Goal: among 15 crystals of space group Pmm2, find one with a band gap of 2.450 eV within 0.100 eV. Each candidate is calculated in turn with r2SCAN using GPAW.

The formation energy of each candidate is known from earlier calculations, as listed below.

```
candidate    formation energy (eV/atom)
Be3HgSe2S2                       −0.813
ZrTi2NbSi8                       −0.530
ScTaPb2O6                        −2.568
Ta2Nb2TeC2S                      −0.399
TaNb3As2P2                       −0.913
Ba3HfTi2O9                       −3.453
HfTiMo2Si4                       −0.305
AlTlAsP                          −0.278
ZrHfSiSnO8                       −2.950
Ti2SnPb3O9                       −2.204
NiPtW2                           −0.048
ZrSiSnC                           0.316
HfTi2Pb3O9                       −2.593
Pb4Te2SeS                        −0.560
TiAl3                            −0.266
```

The choice is guided by earlier results for crystals of space group Pmm2: where the formation energy is higher, the band gap is mostly smaller.

Starting with AlTlAsP gives 0.506 eV. Too low. Turning to a lower formation energy, the next candidate is Ti2SnPb3O9 (−2.204 eV/atom), which gives 2.506 eV. That matches the target of 2.450 eV, so this is the crystal the search was looking for. Total: two runs.